Task: find which of 10 nitrogen-doped crystals that contain carbon has a maximum gap near the Fermi level of 1.6 eV, within 0.1 eV. The maximum gap near the Fermi level is calculated for one candidate at a time with PBEsol in Quantum ESPRESSO.

Earlier calculations give the distance to the site's neighbours of each candidate:

```
candidate,crystal structure,defect,mean distance to neighbours (Å)
TiC,zinc blende,"N-doped, cell of 32 atoms",1.997
BeSiCO,Pmm2,"N-doped, cell of 32 atoms",1.759
NbInC2,P6_3mc,"N-doped, cell of 32 atoms",2.146
MgCO3,R-3c,"N-doped, cell of 30 atoms",1.314
SnC,zinc blende,"N-doped, cell of 32 atoms",2.202
C,P6_3/mmc,"N-doped, cell of 48 atoms",1.560
NaAlH2CO5,Imma,"N-doped, cell of 40 atoms",1.302
SiC,R3m,"N-doped, cell of 40 atoms",1.917
ZrSiC2,R3m,"N-doped, cell of 28 atoms",1.968
Si4SnC5,Cm,"N-doped, cell of 30 atoms",1.829
```

In earlier results on nitrogen-doped crystals that contain carbon, distances to the site's neighbours and maximum gaps near the Fermi level mostly move in opposite directions, a larger distance to the site's neighbours going with a smaller maximum gap near the Fermi level. The search relies on this.

The first candidate is N-doped SnC, with a maximum gap near the Fermi level of 0.5 eV. The result lies below the target, so the search moves to a smaller distance to the site's neighbours. N-doped SiC, at 1.917 Å, gives 1.5 eV. The target is met by N-doped SiC with 1.5 eV, after two runs.